Find the strain along [1-100] under uniaxial stress for which the volume per atom of WMo2Se2S4 (P3m1) equals 18.77 Å³, within 0.01 Å³. The calculations use rev-vdW-DF2 and run in VASP. A calculation is possible at 0, +0.75, +1.5 and +2.25 %, but at no other setting.

Start with 0 %. The calculation returns 18.70 Å³. The value so far is too low. We know that stretching a crystal usually gives it more volume. So the next setting is +1.5 %, on the side this points to. It gives 18.85 Å³. A straight line through the last two runs reaches the target at about +0.70 %. The nearest setting available is +0.75 %. It gives 18.77 Å³. That is within the tolerance, and no further run is needed.